**Tuning the mean nearest-neighbour distance of Pt2Si (I4/mmm) by pressure**

Goal: find the pressure at which Pt2Si (I4/mmm) has a mean nearest-neighbour distance of 2.4961 Å, within 0.0010 Å. We use RPBE calculations in VASP. The data set covers 0, 1.5, 3 and 6 GPa and no other settings.

Run 1 is at 0 GPa. The result is 2.5025 Å.

The current value is too high. The next setting is 1.5 GPa, because pressure usually brings the atoms closer together. The result is 2.4961 Å. This is close enough to 2.4961 Å. The search is complete.